The task is to find the pressure at which the volume per atom of Nb (bcc) reaches 17.100 Å³, within 0.060 Å³. This is determined by calculations with MACE-MPA-0 in MACE 0.3.16. Calculations are available only at the following settings: 0, 4, 8 and 12 GPa.

The first run, at 0 GPa, gives 18.247 Å³. So far the value is too high. It is known that pressure lowers the volume per atom. The next setting is therefore 8 GPa, which gives 17.453 Å³. A straight line through the last two runs reaches the target at about 11.6 GPa. The nearest available setting is 12 GPa, which gives 17.135 Å³. This meets the target of 17.100 Å³ within the tolerance, and the search stops here.

The runs described above are listed below in the order in which they were performed.

```
pressure (GPa)	volume per atom (Å³)
0	18.247
8	17.453
12	17.135
```